Out of 9 crystals that contain gallium, we look for one with a minimum direct gap of 2.802 eV, within 0.070 eV, and compute the minimum direct gap one candidate at a time with PW91 in GPAW. We don't relax the structures in these runs. That step uses LDA, a different method, and happens first.

Here is the mean atomic mass for all the candidates, known before we begin:

| candidate | structure | mean atomic mass (u) |
|---|---|---|
| GaIn2P3 | Imm2 | 65.38 |
| GaB2PN2 | P3m1 | 25.06 |
| MgGa2O4 | spinel | 32.54 |
| AlGa2N3 | P6_3mc | 34.74 |
| AlGa4InN6 | Cm | 42.06 |
| Al3Ga3Sb5P | P3m1 | 77.49 |
| AlGa2P3 | P3m1 | 43.23 |
| Ga3AsP2 | P3m1 | 57.67 |
| Ga3As2P | Imm2 | 65.00 |

Among crystals that contain gallium, a higher mean atomic mass mostly goes with a smaller minimum direct gap, judging by earlier results. That guides our choice here.

1. Our first calculation, for GaIn2P3, gives a minimum direct gap of 1.072 eV.
2. Too low. We move to a lower mean atomic mass and take AlGa2N3, whose mean atomic mass is 34.74 u. It gives 2.834 eV.

That is the one we want, so we stop the search after two runs.